Calculations with MACE-MPA-0 in MACE were run to find the pressure that brought the lattice parameter c of Al6CuIr (P-6m2) to 7.629 Å within 0.007 Å. The calculations could be set up at 0, 2.5, 5 and 7.5 GPa and at no other settings.

A first calculation at 0 GPa returned 7.688 Å. Because pressure usually shortens the lattice parameters, and because the value so far was too high, the search continued with 5 GPa. This run gave 7.585 Å.

A straight-line estimate through the last two results gave roughly 2.9 GPa. Rounded to the nearest available setting, 2.5 GPa, this yielded 7.634 Å. This satisfied the target value, 7.629 Å, within the tolerance. The search was stopped after three runs.